Our goal is a surface energy of 1.403 J/m² for Al3Cu2 (P-3m1), within 0.004 J/m², and the setting we can change is the thickness of a film with (10-10) faces. We find it by running PBE calculations in FLEUR MaX-R8.1. We cannot choose any setting we like here. The only ones we can run are 3.6, 7.2, 10.8 and 14.4 Å.

To start, we run the calculation at 10.8 Å. It gives 1.380 J/m².
The result is lower than we want, but one run cannot tell us the direction to take. We therefore make a second run at 14.4 Å, which gives 1.378 J/m².
The result moved away from the target, so we reverse the direction and run at 7.2 Å. It gives 1.401 J/m².
This is within the tolerance, so we stop. In total the search needed three runs.